## Finding the biaxial strain in the (001) plane that gives SiSn3C4 (P-43m) a chosen strain normal to the plane

The question here is at which biaxial strain in the (001) plane the strain normal to the plane of SiSn3C4 (P-43m) reaches 0.7 %, within 0.2 %. We answer it with SevenNet-l3i5 calculations in SevenNet 0.13.0. The list of possible settings is short: -1.6, -0.8, +0.8 and +1.6 %. Nothing outside that list can be run.

A first run at +1.6 % gives -1.7 %. The result is too low. It helps to recall that a crystal that is stretched in a plane usually gets thinner across it. Following that, we try +0.8 %, which gives -0.9 %. From the last two runs, a linear estimate says about -0.80 %. We go to -0.8 %, as close as we can get, and the result is 0.8 %. That is within the tolerance of the target, so the search ends here.

Laid out in order, the runs look like this.

```
strain (%)  normal strain (%)
1.6                      -1.7
0.8                      -0.9
-0.8                      0.8
```